## Si3Ge2Sn3C4 (Cm): the share of Sn replaced by Pb needed for a target mean nearest-neighbour distance

At which share of Sn replaced by Pb does the mean nearest-neighbour distance of Si3Ge2Sn3C4 (Cm) reach 2.0523 Å, within 0.0007 Å? PBEsol calculations in VASP 6.6.1 answer this. Only the settings 0, 33.3, 66.7 and 100 % can be computed.

Starting at 100 %, the value is 2.0765 Å. An extreme setting was tried first and returned a value above the target. The search continues on the one side left, with 66.7 %, which gives 2.0610 Å. A straight line through the two latest results meets the target near 48 %, so the next run uses 33.3 % and gives 2.0537 Å.

Right direction, not far enough. The run at 0 % gives 2.0520 Å. Result: 0 %, giving 2.0520 Å, which meets the target after four runs. By interpolation, the setting for exactly 2.0523 Å is about 5.9 %.